Solution: tuning the strain normal to the plane of WP2 (Cmc2_1) through the biaxial strain in the (100) plane

Problem: at which biaxial strain in the (100) plane does the strain normal to the plane of WP2 (Cmc2_1) reach 1.309 %, within 0.100 %? I answer this with HSE06 calculations in the unnamed plane-wave code. The settings available to me are -2, -1, +1 and +2 %, and nothing in between.

Starting at +1 %, I get −0.598 %.

−2 % is the next setting I try, because the value is too low and a crystal that is stretched in a plane usually gets thinner across it. It yields 1.375 %.

This is within the tolerance, so the search ends here after two runs.

Interpolating between the runs, I would expect exactly 1.309 % at about −1.90 %.